Screening crystals of space group Cm that contain oxygen for a chosen bulk modulus

Among 14 crystals of space group Cm that contain oxygen, one with a bulk modulus of 134.7 GPa, within 4.0 GPa, is sought. Candidates are calculated one at a time with PBEsol in the unnamed plane-wave code.

Earlier calculations supply the following values of formation energy:

```json
[
  {"candidate": "Ga3InO6", "formation energy (eV/atom)": -1.7714},
  {"candidate": "NbAl2SbO8", "formation energy (eV/atom)": -2.4625},
  {"candidate": "CdCu2SiSeO3", "formation energy (eV/atom)": -1.0904},
  {"candidate": "NbIn2SbO8", "formation energy (eV/atom)": -1.8425},
  {"candidate": "Sc2TiSiO7", "formation energy (eV/atom)": -3.2943},
  {"candidate": "ScAl2InO6", "formation energy (eV/atom)": -2.7462},
  {"candidate": "ZrHf2Pb3O9", "formation energy (eV/atom)": -2.5574},
  {"candidate": "Sc2SiGeO7", "formation energy (eV/atom)": -2.9211},
  {"candidate": "LuY3O6", "formation energy (eV/atom)": -3.5902},
  {"candidate": "AlGa3O6", "formation energy (eV/atom)": -2.2186},
  {"candidate": "Zn2AlAgSO3", "formation energy (eV/atom)": -1.3929},
  {"candidate": "NbGa2SbO8", "formation energy (eV/atom)": -1.9647},
  {"candidate": "MgZn4CdO6", "formation energy (eV/atom)": -1.5778},
  {"candidate": "In4Te5O", "formation energy (eV/atom)": -0.3734}
]
```

Among crystals of space group Cm that contain oxygen, a higher formation energy mostly goes with lower values of bulk modulus, according to earlier results. The search uses this. For Sc2TiSiO7, the first candidate, the bulk modulus is 147.0 GPa. This is above the target. A candidate with a higher formation energy should help, and Sc2SiGeO7 has one, at -2.9211 eV/atom. Its result is 147.6 GPa. Moving to Sc2SiGeO7 took the result away from the target, so the formation energy is only a rough guide. The search goes on. Being too high, this value points to a crystal with a higher formation energy. ScAl2InO6, with -2.7462 eV/atom, is calculated next and gives 174.2 GPa. The result for ScAl2InO6 moved away from the target, against the rule of thumb, so the formation energy is not all that counts. The search goes on. Since the value exceeded the target, NbIn2SbO8, with a higher formation energy of -1.8425 eV/atom, was calculated next, yielding 153.1 GPa. By a straight line through the last two points, the target lies at a formation energy near -1.0544 eV/atom. The closest candidate left, CdCu2SiSeO3 at -1.0904 eV/atom, yields 106.8 GPa. The last two results, joined by a straight line, suggest a formation energy of about -1.5436 eV/atom. Among the rest, MgZn4CdO6 (-1.5778 eV/atom) is nearest. It gives 131.8 GPa. The search therefore ends here with the crystal sought.